A change in volume per atom of −5.70 %, within 0.20 %, was sought for Si (diamond) by varying the pressure. All runs were performed with SevenNet-l3i5 in SevenNet 0.13.0. The settings available for the runs are limited to 1.5, 3, 4.5 and 6 GPa.

At 4.5 GPa, the first calculation yielded −4.39 %. The result exceeds the target. Since one run cannot indicate the direction, a further run was made at 3 GPa, which yielded −3.02 %.

According to a straight line through the two latest results, the target lies at about 5.9 GPa. At 6 GPa, the nearest possible setting, −5.68 % was obtained. At 6 GPa, the result of −5.68 % satisfies the target of −5.70 %, so that three runs sufficed.